The search covers 10 crystals of space group Fm-3m, and ends when a candidate with a mean nearest-neighbour distance of 3.168 Å, within 0.040 Å, is found. Each MACE-MPA-0 calculation is done in MACE 0.3.16. The mean atomic mass of each candidate is already known and is listed below.

```
candidate  mean atomic mass (u)
Ca2LiReO6                 36.93
CoNi7                     58.72
FeCu3                     61.62
K3MoI6                    97.46
LaYGa2O6                  46.33
TaRuSn2O6                 61.54
Mn3Ge                     59.36
Ca3In                     58.76
NaPF6                     20.99
Sr2AlSbO6                 42.00
```

In earlier results for crystals of space group Fm-3m, those with a higher mean atomic mass have mostly had a larger mean nearest-neighbour distance. This trend, which holds for crystals of space group Fm-3m, is used to guide the choice.

The search starts with LaYGa2O6, which gives 2.100 Å. The result falls short of the target, so a crystal with a higher mean atomic mass is needed. K3MoI6, with 97.46 u, gives 3.168 Å. The search is complete after two runs, as this is the crystal sought.